At which pressure does the band gap of Si3Ge5 (P3m1) come to 0.38 eV, within 0.01 eV? This is determined here with r2SCAN calculations carried out in VASP. The crystal structures used here had been relaxed beforehand with PBE. The calculations are possible at the settings 0, 2, 4 and 6 GPa and at no others.

The search begins at 0 GPa, where the result is 0.44 eV. The search began at one of the two extreme settings, and the value obtained there was too high. This leaves only the settings on a single side as options, and 4 GPa was run next. It gave 0.39 eV. This is within the tolerance, and the search ends here after two runs.